Among 11 crystals that contain arsenic, the aim is to find one with a band gap of 1.003 eV, within 0.060 eV, calculating one candidate at a time with revPBE+D3(BJ) in CP2K 2026.2. The table below lists the formation energy of each candidate, taken from earlier calculations.

| candidate | formation energy (eV/atom) |
|---|---|
| GeSnAsP (Cm) | −0.02 |
| GaIn6Sb2As5 (R3m) | −0.08 |
| Zn2As2O7 (C2/m) | −1.05 |
| MgGeAs2 (I-42d) | −0.18 |
| AlInBiAs (Pm) | 0.00 |
| Ga2AsP (Cm) | −0.34 |
| Al2InAsN2 (P3m1) | −0.72 |
| AlIn2AsP2 (Cm) | −0.26 |
| Al3Ga2As3P2 (Imm2) | −0.40 |
| Rb4ZnAsP (R3m) | −0.34 |
| AlInSbAs (Pm) | −0.11 |

Among crystals that contain arsenic, a higher formation energy has mostly gone with a smaller band gap in earlier results, and the choice of candidates follows this. Starting with AlInBiAs, the calculation gives 0.000 eV. To bring the value up, the next candidate is Ga2AsP, whose formation energy is lower at −0.34 eV/atom. The result is 1.069 eV. With the value too high, AlIn2AsP2 follows, having a higher formation energy of −0.26 eV/atom. It gives 1.038 eV. At 1.038 eV, the result for AlIn2AsP2 meets the target. In all, three runs were needed.